Among 13 single layers, the aim was to find one with an energy above the bulk of 0.22 J/m² within 0.01 J/m². The energy above the bulk was calculated for one candidate at a time with CHGNet 0.3.0+D3(BJ) in the chgnet package. For each candidate, the mean nearest-neighbour distance was already available from earlier calculations and is listed here.

| candidate | mean nearest-neighbour distance (Å) |
|---|---|
| CdBr2 | 2.808 |
| Sb2Te2Se | 2.974 |
| WSe2 | 2.540 |
| GeSeS | 2.472 |
| CdI2 | 3.011 |
| Al2SeS | 2.381 |
| HfSe2 | 2.671 |
| Ga2TeSe | 2.513 |
| TiS3 | 2.258 |
| CdCl2 | 2.668 |
| WMoSe4 | 2.534 |
| Ta2Mo2O11 | 1.828 |
| MoSe2 | 2.534 |

Earlier results for single layers had shown a tendency for those with a larger mean nearest-neighbour distance to have a lower energy above the bulk, and the search made use of this.

1. The search began with WMoSe4, which gave 0.52 J/m².
2. The next candidate, CdI2, was chosen for its larger mean nearest-neighbour distance of 3.011 Å, because the previous value was too high. It gave 0.22 J/m².

This value agreed with the target of 0.22 J/m² within the tolerance, and the crystal was taken as the one sought.